The goal is a crystal with a minimum direct gap of 2.58 eV, within 0.20 eV, from among 10 crystals that contain strontium. Each candidate is computed separately using HSE06 in VASP. For each candidate, the formation energy is already available from previous calculations.

```
candidate     structure  formation energy (eV/atom)
SrZnAsF          P4/nmm                       -2.04
Sr2SnO4          I4/mmm                       -2.47
BaSrPb2O6          Imm2                       -1.73
SrMg2As2          P-3m1                       -1.11
SrCaSn2O6        P4/mmm                       -2.23
Sr2ZrSnO6        P4/mmm                       -2.86
Sr2ZnCu2S2O2     I4/mmm                       -1.59
Sr2HfTiO6          I4/m                       -3.43
Sr2ZnBiP         P2_1/m                       -0.93
SrW2O6             C2/m                       -2.39
```

The choice is guided by earlier results for crystals that contain strontium. In these, a higher formation energy mostly accompanies a smaller minimum direct gap.

1. The calculation for SrMg2As2, the first candidate, yields 2.34 eV.
2. To raise the value, a candidate with a lower formation energy is taken: Sr2ZnCu2S2O2, at -1.59 eV/atom. The result is 2.39 eV.

The target was 2.58 eV. This crystal meets it within the tolerance, so the search stops here.